We want the share of Zr replaced by Ta at which Zr6NiGe2 (P-62m) has a density of states near the Fermi level of 0.591 states/eV per atom, to within 0.030 states/eV per atom. The runs below use OFR2 in VASP 6.6.1. Before these calculations, all structures had been relaxed with r2SCAN. For this question, the choice is limited to 0, 33.3, 50 and 83.3 %, since those are the only settings at which runs are possible.

The first run, at 83.3 %, gives 0.468 states/eV per atom.

We began at the edge of the range of settings, and the value fell short. The search can only continue on the remaining side, and the next candidate is 33.3 %, giving 0.729 states/eV per atom.

The last two runs suggest, by a straight line, a setting of about 60 %. At 50 %, the closest available, the result is 0.605 states/eV per atom.

This falls inside the tolerance, so no further runs are needed. In total the search took three runs.